We look for the biaxial strain in the (0001) plane that brings the volume per atom of VTeSe (P-6m2) to 21.82 Å³, within 0.04 Å³, using rev-vdW-DF2 calculations in VASP 6.6.1. We can compute the crystal only at -3.6, -2.4, -1.2 and 0 %.

At 0 %, the calculation returns 22.36 Å³. The value so far is too high. Since stretching a crystal usually gives it more volume, the next run moves to -2.4 %, which gives 21.84 Å³. The value falls inside the tolerance around the target, which ends the search after two runs.